Finding the biaxial strain in the (100) plane that gives HfSnSe2S2 (P2/m) a chosen volume per atom

Let me now determine at which biaxial strain in the (100) plane the volume per atom of HfSnSe2S2 (P2/m) equals 24.033 Å³ to within 0.020 Å³. I calculate it with PBE+D3(BJ), running VASP 6.6.1. I can only run the calculation at -0.5, 0, +0.5 and +1 %, so I will restrict the search to these settings.

The first run, at 0 %, gives 23.827 Å³. The value so far is too low. Since stretching a crystal usually gives it more volume, I move to +1 %, which gives 24.076 Å³. The target lies between the results at 0 % and +1 %, so I try +0.5 %, which lies between the two. It gives 23.955 Å³. I cannot reach 24.033 Å³ with the settings available. The neighbours +0.5 % and +1 % bracket it without either being within the tolerance. My best choice is +1 %, with 24.076 Å³, and a straight line between the two results suggests about +0.82 %.